Searching among crystals of space group Amm2 for a prescribed longitudinal speed of sound

Among 15 crystals of space group Amm2, we seek one whose longitudinal speed of sound is 4.9 km/s within 0.1 km/s, calculating candidates one by one with SevenNet-l3i5 in SevenNet.

The table below gives the mean atomic mass of each candidate, which is known in advance.

| candidate | mean atomic mass (u) |
|---|---|
| ScNbPb2O6 | 65 |
| Pd4Pt2Si2Ge | 105 |
| SrCaHf2O6 | 58 |
| Ga4SbP3 | 62 |
| Hf3NbO8 | 63 |
| Al10GaInAs12 | 56 |
| BaZr2PbO6 | 62 |
| Mn3Ni3Sn2 | 72 |
| AlIn3As3P | 78 |
| Co5Ir | 81 |
| In4As3P | 89 |
| CoNiB2 | 35 |
| Ba2Ti4SnPbO12 | 49 |
| Al3InAs3P | 56 |
| Al4SbP3 | 40 |

In earlier results for crystals of space group Amm2, the mean atomic masses and longitudinal speeds of sound have mostly moved in opposite directions, a higher mean atomic mass usually meaning a lower longitudinal speed of sound. The selection follows this pattern.

The first candidate is ScNbPb2O6, whose longitudinal speed of sound comes out at 4.4 km/s. As the result falls short of the target, the next candidate should have a lower mean atomic mass. Al10GaInAs12, with 56 u, yields 5.2 km/s. Of the candidates not yet calculated, SrCaHf2O6, with a mean atomic mass of 58 u, lies nearest to the linear estimate of 59 u. It gives 6.1 km/s. Contrary to the rule of thumb, SrCaHf2O6 has moved away from the target, and so the mean atomic mass cannot be the only factor. We carry on with the remaining candidates. As the result exceeds the target, the next candidate should have a higher mean atomic mass. Hf3NbO8, with 63 u, yields 4.9 km/s. As the value lies within the tolerance of the target, this crystal is the one sought, found after four runs.